This section records a search for the share of Sc replaced by Al that brings the formation energy of Sc2O3 (R-3c) to -3.4852 eV/atom, with a tolerance of 0.0200 eV/atom. All runs use PBEsol in VASP 6.6.1. Calculations are available only at the following settings: 0, 25, 50, 75 and 100 %.

A first calculation at 75 % gives -3.2275 eV/atom.

This is too high, and one run does not show which way to move, so a second run is made at 25 %. It gives -3.4722 eV/atom. That is close enough to -3.4852 eV/atom, and no further runs are made. In total two runs were needed.